# A wanted density of states near the Fermi level among crystals that contain niobium

We look for a density of states near the Fermi level of 0.527 states/eV per atom, within 0.020 states/eV per atom, among 11 crystals that contain niobium. Each candidate is calculated in turn with r2SCAN+SOC in the unnamed code. Earlier calculations give the following values of volume per atom for the candidates.

\begin{tabular}{lrr}
\hline
candidate & structure & volume per atom (Å³) \\
\hline
Nb2GaC & R3m & 14.408 \\
NbRh3 & Cu3Au type & 14.454 \\
TaNb4C2N3 & P-6m2 & 11.105 \\
NbRu & CsCl type & 15.759 \\
TaNbP2 & P4/mmm & 16.137 \\
Ta2NbRuN4 & Pmm2 & 10.692 \\
TiTaNbAl5 & P4/mmm & 16.114 \\
TaNbN2 & Pmm2 & 10.813 \\
TaNbN2 & Pmma & 10.619 \\
ZrNbC2 & R-3m & 12.076 \\
NbS & NiAs type & 15.609 \\
\hline
\end{tabular}

To choose among the candidates, we use what earlier results show for crystals that contain niobium: a larger volume per atom mostly comes with a higher density of states near the Fermi level.

The first candidate is TaNb4C2N3, with a density of states near the Fermi level of 0.419 states/eV per atom.

Since the value lies below the target, we take ZrNbC2, whose volume per atom is larger at 12.076 Å³. Its result is 0.308 states/eV per atom.

Contrary to the rule of thumb, ZrNbC2 lands further from the target. The volume per atom is clearly not all that counts. We continue. Since the value lies below the target, we take Nb2GaC, whose volume per atom is larger at 14.408 Å³. Its result is 0.381 states/eV per atom.

That is below the target, so the next candidate has a larger volume per atom: NbS, at 15.609 Å³. It gives 0.658 states/eV per atom.

From the last two results, a straight line meets the target at a volume per atom of roughly 15.041 Å³. Among those left, NbRh3 is nearest with 14.454 Å³, and its result is 0.525 states/eV per atom.

So this crystal meets the target 0.527 states/eV per atom, and no further candidates need to be checked.